## Finding a given minimum direct gap among crystals that contain zinc

The task is to find, among 12 crystals that contain zinc, one with a minimum direct gap of 0.68 eV, within 0.05 eV. Candidates are calculated one by one with PBE+D4 in CP2K. Before these calculations, the structures had been relaxed with PBEsol.

For guidance, here is the known mean atomic mass of each candidate:

| candidate | mean atomic mass (u) |
|---|---|
| Mg3Zn4CdO8 (Pm) | 36 |
| ZnS (NiAs type) | 49 |
| Ba2ZnSb2 (Ibam) | 117 |
| Zn2SeS (P3m1) | 60 |
| Zn4TeSe2S (Pm) | 72 |
| Ba2ZnAs2 (Ibam) | 98 |
| ZnO (wurtzite) | 41 |
| ZnGa2Se4 (I-4) | 74 |
| ZnCdTe2 (I-42d) | 108 |
| Zn3SeS2 (Imm2) | 57 |
| Zn2SiO4 (Pbam) | 32 |
| ZnSe (R3m) | 72 |

For crystals that contain zinc, mean atomic mass and minimum direct gap mostly move in opposite directions in earlier results. A higher mean atomic mass thus points to a smaller minimum direct gap. This rule is limited to crystals that contain zinc.

First comes ZnSe. The calculated minimum direct gap is 1.33 eV. Too high. Next comes Ba2ZnAs2, whose mean atomic mass is higher at 98 u. Its result is 0.68 eV. This is within the tolerance. The search is complete.